Our question is at what biaxial strain in the (001) plane the volume per atom of LaScO3 (Pnma) reaches 12.95 Å³, allowing a tolerance of 0.03 Å³. To answer it, we run calculations with PBEsol in VASP. Only -2, -1, 0, +1 and +2 % are available as settings for the runs, and any answer must be chosen from among them.

At 0 %, the starting point of the search, the result is 13.11 Å³. With a value that is too high, we can use what physics tells us to pick the next setting. In this case stretching a crystal usually gives it more volume, which points toward -2 %, and that setting gives 12.80 Å³.

Using a straight line through the last two points, we estimate that the target lies at about -1.0 %. The run at -1 %, the nearest available setting, yields 12.95 Å³. This is close enough to 12.95 Å³ to count as a match, so no further runs are needed. In total we made three runs.